The task is to find a crystal with a maximum zone-centre phonon frequency without LO shift of 476.91 cm⁻¹, within 50.00 cm⁻¹, among 10 crystals that contain potassium. Each candidate is calculated separately with PBE in ABINIT. For each candidate, the mean nearest-neighbour distance is already known from previous calculations. The table below shows these values.

```
candidate         structure  mean nearest-neighbour distance (Å)
KMgH3      cubic perovskite                                 2.18
K2IBr                P4/mmm                                 3.61
KBH4                  F-43m                                 1.50
K5ICl4               P4/mmm                                 3.25
CsKICl                  R3m                                 3.44
KH                rock salt                                 2.85
KNO3                    R3m                                 1.58
KYS2                   R-3m                                 2.88
K2SiF6                Fm-3m                                 1.99
KNbSO2                 P4mm                                 2.21
```

Among crystals that contain potassium, a larger mean nearest-neighbour distance has in earlier results mostly gone together with a lower maximum zone-centre phonon frequency without LO shift. The search draws on this tendency. We begin with KMgH3, which gives 1155.87 cm⁻¹. This is too high, so a crystal with a larger mean nearest-neighbour distance comes next. It is KYS2, with a mean nearest-neighbour distance of 2.88 Å, and it gives 264.27 cm⁻¹. A linear estimate gives a mean nearest-neighbour distance of about 2.71 Å for the target. Of the candidates left, KH lies closest, at 2.85 Å. It gives 434.42 cm⁻¹. The result falls within the tolerance around the target. This crystal is therefore the one looked for, found after three runs.